## The band gap of crystals of space group P2 compared with a target value

Which of 9 crystals of space group P2 has a band gap of 2.62 eV, within 0.10 eV? The band gap is calculated for one candidate at a time, with PBEsol in ABINIT. Earlier calculations provide the formation energy of every candidate. The values are shown below.

<table>
<tr><th>candidate</th><th>formation energy (eV/atom)</th></tr>
<tr><td>ZrHfTiSnO8</td><td>-2.939</td></tr>
<tr><td>AlGaHgS4</td><td>-0.716</td></tr>
<tr><td>WMoSi4</td><td>-0.476</td></tr>
<tr><td>LuScTa2O8</td><td>-3.292</td></tr>
<tr><td>SnSiO4</td><td>-2.062</td></tr>
<tr><td>Sc6AlInN8</td><td>-1.676</td></tr>
<tr><td>TaNbIn2O8</td><td>-2.363</td></tr>
<tr><td>LuTa2AlO8</td><td>-3.119</td></tr>
<tr><td>YScTa2O8</td><td>-3.304</td></tr>
</table>

A trend known from earlier results for crystals of space group P2 was used: a higher formation energy mostly goes with a smaller band gap.

LuTa2AlO8 is calculated first. A band gap of 3.63 eV is obtained.

Since the value is too high, a candidate with a higher formation energy is chosen. SnSiO4 (-2.062 eV/atom) gives 2.67 eV.

The target of 2.62 eV is matched within the tolerance by this crystal, and the search was closed after two runs.